Using SCAN in VASP 6.6.1, we search for the pressure that brings the minimum direct gap of AlB2N3 (C2/m) to 3.477 eV, accepting any result within 0.009 eV. We did not relax the structures with the same method. They had been relaxed with r2SCAN+rVV10 before these calculations. The calculations can be done at 0, 0.5, 1, 1.5 and 2 GPa and at no other settings.

The search begins at 0 GPa, with a result of 3.430 eV.

The first run already used the setting at the end of the range, and its value came out too low. Only settings on one side remain, so the next run used 0.5 GPa, which gave 3.476 eV. This lies close enough to the target value of 3.477 eV, so no further runs are needed.